Calculations with PET-OMat-S, performed with UPET, are used to establish at which biaxial strain in the (10-10) plane the volume per atom of Co3Sn2TeSe (R3m) comes to 17.89 Å³ within 0.04 Å³. The settings open to calculation are restricted to -4.5, -3, -1.5 and 0 %.

A first calculation is made at -1.5 %, giving 17.56 Å³.

Because the current result is too low and stretching a crystal usually gives it more volume, the search proceeds to 0 %. The value found there is 17.87 Å³. Since this falls within the tolerance, the search is complete, two runs having been made.